This search asks which of 9 crystals of space group P3m1 has an effective electron mass of 0.289 mₑ, within 0.004 mₑ. We calculate the effective electron mass with mBJ in VASP, one candidate at a time. The calculations start from structures already relaxed with PBE.

Each candidate already has a minimum direct gap from earlier calculations. The table collects these values.

\begin{tabular}{lr}
\hline
candidate & minimum direct gap (eV) \\
\hline
ScInN2 & 2.4 \\
Mg2HgAsP & 0.4 \\
ZnIn6SiN8 & 0.7 \\
Zn6Hg2SeS7 & 2.0 \\
Zn3HgS4 & 2.0 \\
ZnHgS2 & 1.6 \\
BeCd2SeS2 & 2.1 \\
ZnSiN2 & 1.2 \\
ZnPbTeSe & 2.2 \\
\hline
\end{tabular}

For crystals of space group P3m1, earlier results link a larger minimum direct gap to a larger effective electron mass in most cases, and the choice of the next candidate follows this trend.

First, we calculate ZnPbTeSe and obtain 0.411 mₑ.

Too high, so we choose ZnSiN2, whose minimum direct gap is smaller at 1.2 eV. Its result is 0.290 mₑ.

With this result inside the tolerance, the search is complete.